There are 13 crystals of four elements to choose from. We look for one with an effective electron mass of 0.146 mₑ, within 0.030 mₑ. The effective electron mass is calculated with PBE in Quantum ESPRESSO 7.5, one candidate at a time.

For each candidate, the minimum direct gap is already known from previous calculations. The table collects them.

| candidate | structure | minimum direct gap (eV) |
|---|---|---|
| LaYSc2O6 | P-3m1 | 3.248 |
| CaZnRh4O8 | F-43m | 0.883 |
| Y2ScAlN4 | R3m | 1.211 |
| Sr2CaZr2O7 | I4mm | 3.426 |
| YAlGaN3 | P2_1 | 2.591 |
| SrLi2Ta2O7 | I4/mmm | 2.672 |
| Ge4SnTe4S | R3m | 0.662 |
| ZnBe3Te2S2 | R3m | 1.654 |
| BaSc2HfO6 | P4/mmm | 1.694 |
| K4LiInF8 | C2/m | 4.127 |
| Mg2Hg3SeS4 | R3m | 0.315 |
| Si2GeSnO8 | Pmmm | 1.902 |
| Mg4Al6SO12 | I-43m | 4.067 |

Earlier data on crystals of four elements help here. In these, the effective electron mass is mostly larger where the minimum direct gap is larger. This tells us which candidate to try.

1. We begin with K4LiInF8, which gives 0.859 mₑ.
2. The result is above the target. The next candidate should have a smaller minimum direct gap. We take CaZnRh4O8, whose minimum direct gap is 0.883 eV. It gives 0.686 mₑ.
3. The last result is too high. We therefore try Mg2Hg3SeS4, whose minimum direct gap of 0.315 eV is smaller. This gives 0.057 mₑ.
4. The last two results give a linear estimate. The target should lie at a minimum direct gap of about 0.395 eV. Among those left, Ge4SnTe4S is closest at 0.662 eV. It yields 0.267 mₑ.

Look at the range of minimum direct gap that the search points to. It runs from 0.315 eV to 0.662 eV. This range follows from the results so far and from the rule that guided the search. None of the remaining candidates lies in it. Of all crystals tried in the four runs, Mg2Hg3SeS4 came nearest, at 0.057 mₑ. So the search ends without finding the wanted crystal.